Matching a desired ionisation energy across films with (100) faces that contain nitrogen

The aim is to identify one of 8 films with (100) faces that contain nitrogen with an ionisation energy of 5.9 eV, accurate to 0.1 eV, and PBE calculations in CP2K 2026.2 are carried out candidate by candidate. The crystal structures used here had previously been relaxed with PBEsol.

For each of the candidates, the band gap has already been calculated in earlier work, and these values are collected in the table below.

\begin{tabular}{lrrr}
\hline
candidate & crystal structure & film & band gap (eV) \\
\hline
Sc5AlN6(100) & C2/m & 6.6 Å & 0.432 \\
ZnGeN2(100) & Pna2\_1 & 5.4 Å & 1.622 \\
YSc2InN4(100) & I-4m2 & 6.9 Å & 0.893 \\
Sc3Al2N5(100) & C2/m & 13.3 Å & 0.316 \\
SiGeN2O(100) & P2\_1 & 4.8 Å & 2.798 \\
Sc2AlIn2N5(100) & – & 9 Å, Al at the surface & 0.232 \\
AlBN2(100) & Pmn2\_1 & 7.1 Å & 2.984 \\
In5P3N2(100) & Imm2 & 3.9 Å & 1.570 \\
\hline
\end{tabular}

Earlier results for films with (100) faces that contain nitrogen show that those with a larger band gap mostly have a higher ionisation energy, and this trend guided the choice of candidates. Sc3Al2N5(100) is taken as the first candidate and yields 5.0 eV. Too low a result leads next to In5P3N2(100), whose band gap of 1.570 eV is larger, and the calculation gives 5.5 eV. A straight line through the last two points indicates a band gap of about 2.573 eV, and SiGeN2O(100), whose band gap of 2.798 eV is the nearest among the rest, returns 7.1 eV. Drawing a straight line through the two most recent results places the target at a band gap of roughly 1.877 eV, which leads to ZnGeN2(100) (1.622 eV) and a result of 5.7 eV. In this case the search was unsuccessful. Its guiding rule and the data gathered indicate that the wanted crystal would have a band gap between 1.622 eV and 2.798 eV. Because no untested candidate lies within that interval, the search stopped at this point, with ZnGeN2(100)'s value of 5.7 eV as the nearest result.